Screening crystals that contain potassium by minimum direct gap

Calculations with G0W0@PBE in VASP, made for one candidate at a time, are to find which of 13 crystals that contain potassium has a minimum direct gap of 1.494 eV, within 0.300 eV. Before these calculations, the structures were relaxed with PBEsol. Below, each candidate is listed with its mean atomic mass, which is already known.

| candidate | structure | mean atomic mass (u) |
|---|---|---|
| KNaH2O2 | Pm | 16 |
| KNa2AgO2 | I4mm | 37 |
| K2PdS2 | Immm | 50 |
| KAuF6 | R-3m | 44 |
| K2TeCl6 | Fm-3m | 46 |
| KAlO2 | Fd-3m | 25 |
| KNaGa2Te4 | I422 | 89 |
| KSrGeO3F | P-6m2 | 38 |
| K2GeF6 | P-3m1 | 29 |
| KAlAgF5 | Pmmm | 34 |
| KAsF6 | R-3m | 29 |
| K2PtH6 | Fm-3m | 31 |
| K2Pt | antifluorite | 91 |

Earlier results for crystals that contain potassium show that those with a higher mean atomic mass mostly have a smaller minimum direct gap. This relation guides the choice among the candidates.

For KAuF6, the first candidate, the calculated minimum direct gap is 5.908 eV. The result is too high. The next candidate therefore has a higher mean atomic mass: KNaGa2Te4, at 89 u, which gives 1.448 eV. This crystal meets the target, and the search ends after two runs.